Tuning the minimum direct gap of Cd3TeSeS (Imm2) by thickness of a film with (010) faces

The aim here is to find the thickness of a film with (010) faces at which the minimum direct gap of Cd3TeSeS (Imm2) reaches 1.04 eV, within 0.03 eV. The calculations use PBE in Quantum ESPRESSO 7.5. The settings available for the runs were 4.4, 6.6, 8.9 and 11.1 Å, and no others.

The first run, at 8.9 Å, gives 1.14 eV. Since the value is too high and one run leaves the direction open, we add a run at 4.4 Å, giving 1.61 eV.

That moved away from the target, so the next run is on the other side, at 11.1 Å, with 1.04 eV. That meets the target: at 11.1 Å the value is 1.04 eV, after three runs in total.